Selecting a crystal with a target band gap from crystals that contain selenium

We searched 11 crystals that contain selenium for a crystal whose band gap equals 0.74 eV to within 0.10 eV, calculating one candidate at a time with HSE06 in VASP. Prior to these calculations, the structures were relaxed with PBE.

The table below lists the mean atomic mass, known in advance for each candidate.

| candidate | mean atomic mass (u) |
|---|---|
| Zn5TeSe4 (I-4m2) | 77 |
| Cd4Te2SeS (Pmm2) | 102 |
| MgSe (rock salt) | 52 |
| RuSnSe4 (Cmmm) | 89 |
| InCuSe2 (P-4m2) | 84 |
| Li3PSeS3 (Ama2) | 28 |
| Ba3SiSe (Pm-3m) | 104 |
| AlCuSe2 (I-42d) | 62 |
| La2CdSe4 (I-42d) | 101 |
| Hg2SeS (R-3m) | 128 |
| LaAgSeO (P3m1) | 85 |

Candidates were selected using the trend found earlier for crystals that contain selenium: a higher mean atomic mass mostly came with a smaller band gap.

The initial candidate, Zn5TeSe4, gave a band gap of 1.95 eV.

As the last result was too high, the search moved to a higher mean atomic mass and took Ba3SiSe (104 u), giving 0.00 eV.

The straight line through the previous two results reached the target at a mean atomic mass of about 94 u. Among those left, RuSnSe4 was nearest, at 89 u, and its result was 0.00 eV.

The result was too low, so a crystal with a lower mean atomic mass was chosen next: InCuSe2, with a mean atomic mass of 84 u. It gave 0.58 eV.

No further candidate was calculated. Taken together, the results and the search rule indicated mean atomic mass between 77 u and 84 u for the wanted crystal, yet no untried candidate had a value there. Of all the results, that of InCuSe2 came closest, with 0.58 eV.